Target formation energy: −2.71 eV/atom, within 0.10 eV/atom. Candidates: 12 crystals of four elements. Calculated one by one, r2SCAN, the unnamed code. Mean nearest-neighbour distance of the candidates, from earlier calculations:

```
candidate,structure,mean nearest-neighbour distance (Å)
CaZrAl2O6,R32,1.9325
Hf2Ti2C3N,R-3m,2.2127
Ba2ScZrO6,Fm-3m,2.2686
ZrHfIn2N4,Imma,2.2787
Ti2AlAuO6,P4/mmm,2.0232
K2TaNbO6,P4/mmm,2.1607
LiYbRhSb,F-43m,2.8623
LiYRhSb,F-43m,2.8668
Al6Sb3As2P,Cm,2.4900
AlInSbAs,P3m1,2.5636
WMoSi2Ge2,Amm2,2.6213
TiAlCoRu,F-43m,2.5619
```

Among crystals of four elements, earlier results link a larger mean nearest-neighbour distance to a higher formation energy in most cases. The choice follows this.

ZrHfIn2N4 first. Result: −0.85 eV/atom. The value is too high. With a smaller mean nearest-neighbour distance of 1.9325 Å, CaZrAl2O6 is next and gives −3.35 eV/atom. Linear estimate: mean nearest-neighbour distance near 2.0211 Å. Nearest remaining candidate is Ti2AlAuO6, at 2.0232 Å. Got −2.02 eV/atom. Result: none. Wanted a crystal with a mean nearest-neighbour distance between 1.9325 Å and 2.0232 Å. This follows from the results so far and the rule that guided the search. No remaining candidate has a value there. CaZrAl2O6 was nearest, at −3.35 eV/atom.